The question is at which strain along [001] under uniaxial stress the uniaxial stress of Mg3AsP (Cmme) reaches -2.2 GPa, within 0.2 GPa. I answered it with PBEsol calculations in GPAW. The settings available are -2.4, -1.2, +1.2 and +2.4 %. No other values can be run.

A first calculation at +2.4 % comes out at 2.0 GPa. The value so far is too high. Since more stretching needs more tensile stress, the next setting to try is +1.2 %, and that gives 1.0 GPa.

A linear estimate from the last two runs says about -2.6 %. So the next run is at -2.4 %, the nearest available, giving -2.1 GPa. The result is within the tolerance around the target, which ends the search after three runs.